**Finding the biaxial strain in the (0001) plane that gives HfSn3Se6S2 (P3m1) a chosen density**

Our task is to find the biaxial strain in the (0001) plane for which the density of HfSn3Se6S2 (P3m1) comes to 5.98 g/cm³, allowing a deviation of 0.01 g/cm³. The calculations are done with PBE+D3(BJ) in VASP. Runs were not possible at arbitrary settings. We could use -0.8, 0, +0.8 and +1.6 % and no others.

Our first calculation is at 0 %. The result is 6.04 g/cm³.

The result so far is too high. Since stretching a crystal usually lowers its density, the next setting should lie on the side that corrects this, so we ran +0.8 %, which gave 5.98 g/cm³. This result meets the target within the tolerance, so we stopped the search at this point.